This search looks for the pressure at which the lattice parameter a of In2TeSe (R3m) equals 3.929 Å, with a tolerance of 0.010 Å. The calculations are done with LDA in CP2K. Runs can be performed at 0, 2, 4 and 8 GPa and at no other settings.

Starting at 4 GPa, the calculation returns 4.020 Å. It is established that pressure usually shortens the lattice parameters. With the value so far too high, the search continues at 8 GPa. The result is 3.929 Å. This is within the tolerance, and the search ends.